A search of point defects in crystals that contain iodine for a prescribed change in volume per atom

One of 16 point defects in crystals that contain iodine is to be identified whose change in volume per atom comes to −1.3 %, within 0.2 %. The candidates are calculated in turn with PET-OMat-S+D3(BJ) in UPET.

From earlier calculations, the distance to the site's neighbours of the candidates is as follows.

| candidate | crystal structure | defect | mean distance to neighbours (Å) |
|---|---|---|---|
| RbNaHI | P4mm | 25% Te | 3.1374 |
| BeI2 | Ibam | 25% B | 2.3893 |
| CsICl2 | R-3m | Te-doped, cell of 32 atoms | 2.5709 |
| Ga2SnI6 | R3 | In-doped, cell of 36 atoms | 3.4124 |
| ThSnI6 | P-31c | Y-doped, cell of 32 atoms | 3.0186 |
| MgCdI2Br2 | Pmm2 | Te-doped, cell of 24 atoms | 2.7453 |
| YIO | P4/nmm | Te-doped, cell of 24 atoms | 3.7648 |
| CdHgI4 | P-4m2 | S-doped, cell of 24 atoms | 2.4668 |
| RbKIBr | P4/mmm | Se-doped, cell of 32 atoms | 3.2836 |
| CdPbI4 | P3m1 | In-doped, cell of 24 atoms | 3.1405 |
| LuIO | P4/nmm | Te-doped, cell of 24 atoms | 3.7256 |
| NiIBr | R3m | S-doped, cell of 24 atoms | 2.2894 |
| CuI | wurtzite | Te-doped, cell of 36 atoms | 2.4750 |
| Cu3AgI4 | P-43m | Cd-doped, cell of 32 atoms | 2.8293 |
| AgI | wurtzite | Br-doped, cell of 36 atoms | 2.7213 |
| CsPbI3 | I4/mcm | 16.7% S | 2.6227 |

The selection relies on a trend found earlier for point defects in crystals that contain iodine: a larger distance to the site's neighbours mostly accompanies a larger change in volume per atom.

1. The first candidate is Te-doped CuI, whose change in volume per atom comes out as −0.3 %.
2. The value lies above the target. Choosing a smaller distance to the site's neighbours, the next candidate is S-doped NiIBr at 2.2894 Å, giving −2.1 %.
3. A straight line through the last two results places the target at a distance to the site's neighbours of about 2.3719 Å. Of the remaining candidates, BeI2 with 25% B comes nearest (2.3893 Å), and it gives −1.3 %.

This crystal is therefore the one sought, and the search ends.